Among 12 crystals that contain nickel, one is sought whose density of states near the Fermi level equals 0.180 states/eV per atom to within 0.030 states/eV per atom. Candidates are calculated in turn with PW91, using VASP 6.6.1. Structural relaxation preceded these calculations and was carried out with PBE. Known in advance for all candidates is the mean atomic mass, as listed here:

```
candidate   structure  mean atomic mass (u)
Ni2SiGe        P2_1/m                 54.53
CoNiSi4        P4/mmm                 38.33
NiCu7           Im-3m                 62.94
MnNi3Pt3Ru       P4mm                114.67
AlNi        CsCl type                 42.84
NiPdGe2        P2_1/m                 77.59
TaNiWMo         F-43m                129.86
NiCu3            R-3m                 62.33
ZrNiP           P-62m                 60.30
Ni3Sn4           C2/m                 92.99
NiCuAg4Ge2       Pmm2                 87.37
FeNi             R-3m                 57.27
```

Earlier results for crystals that contain nickel show that those with a higher mean atomic mass mostly have a higher density of states near the Fermi level. This guides the choice of candidates.

The first candidate is FeNi, for which the density of states near the Fermi level comes out as 0.929 states/eV per atom. A lower mean atomic mass is called for, as the last value was too high. For CoNiSi4, with a mean atomic mass of 38.33 u, the calculation gives 0.200 states/eV per atom. Its value lies within the tolerance, and this crystal is accordingly the one that was sought. The search required two runs.